The target is a density of 7.983 g/cm³ for WMo3Te4Se4 (P-6m2), to within 0.020 g/cm³. The setting varied is biaxial strain in the (0001) plane, and each run uses rev-vdW-DF2 in VASP. Runs exist for -1, 0, +1 and +2 % only.

At 0 %, the starting point, the result is 7.864 g/cm³.

The value so far is too low. Since stretching a crystal usually lowers its density, the next setting is -1 %, on the side this points to. It gives 7.986 g/cm³.

With that, the result lies within the tolerance, and the search stops after two runs.